### Finding the strain along a shortest lattice vector under uniaxial stress that gives WMoO6 (single layer) a target minimum direct gap

For WMoO6 (single layer), we search for the strain along a shortest lattice vector under uniaxial stress that gives a minimum direct gap of 2.14 eV within 0.01 eV, using PBE in VASP 6.6.1. The data set contains runs at 0, +0.5, +1 and +1.5 % only.

We start at 0 % and obtain 2.25 eV. A value that is too high at the outermost setting leaves only one direction open. The search therefore tries +0.5 % next and obtains 2.20 eV.

Drawing a straight line through the last two results, we expect the target at about +1.10 %. The run at +1 %, the nearest option, yields 2.14 eV. The result is close enough to the target, and no further run is needed.